# Selecting one of the crystals of space group P3m1 by its band gap

The search covers 11 crystals of space group P3m1. The goal is a band gap of 0.26 eV, within 0.06 eV. Each candidate is calculated in turn with PW91 in FLEUR MaX-R8.1. The structures were not relaxed with the method used here. They were relaxed with LDA first.

The mean atomic mass of each candidate is listed below. These values are already known.

```
candidate	mean atomic mass (u)
Cu11Ag3Ir2	87.94
Al3AsP2	36.30
Al2GaInN4	36.82
Ga3AsP2	57.67
In3AsP2	80.22
V2GeSnC2	52.87
Co2Cu11Ag3	71.28
Cd2TeSe	107.85
Pb3TeSeS	143.37
VWN2	65.70
MgZnO2	30.42
```

For crystals of space group P3m1, earlier results link mean atomic mass and band gap. A higher mean atomic mass usually comes with a smaller band gap. The next candidate is chosen on this basis.

First comes Al2GaInN4, with a band gap of 1.39 eV. The result is above the target, so a crystal with a higher mean atomic mass comes next. This is In3AsP2, with 80.22 u. Its result is 0.31 eV. This is the crystal sought. The search took two runs.